Among 10 crystals that contain gallium, a crystal with a band gap of 3.60 eV, within 0.10 eV, is sought. The candidates are calculated individually with revPBE in FLEUR. The crystal structures had been relaxed beforehand with PBEsol. Each candidate is listed below together with its known mean atomic mass.

```
candidate           mean atomic mass (u)
ScGaO3 (R-3)                       32.54
GaAs (zinc blende)                 72.32
GaInBiP (Pmm2)                    106.12
SrGaSiH (P3m1)                     46.61
CeGa2Ag2 (I4/mmm)                  99.06
AlGaB2N4 (P3m1)                    21.79
SrGaSnH (P3m1)                     69.27
GaAu3 (Cu3Au type)                165.16
SrGaGeH (P3m1)                     57.75
GaP (NiAs type)                    50.35
```

Earlier results for crystals that contain gallium show that those with a higher mean atomic mass mostly have a smaller band gap. This relation guides the choice of the next candidate.

The search starts with GaAu3, and the result is 0.00 eV. The last value being too low, SrGaSnH follows, with a lower mean atomic mass of 69.27 u. It returns 0.51 eV. Being too low, the last result points to a lower mean atomic mass. AlGaB2N4, with 21.79 u, is calculated next and gives 3.62 eV. This crystal therefore meets the requirement, and the search concludes after three runs.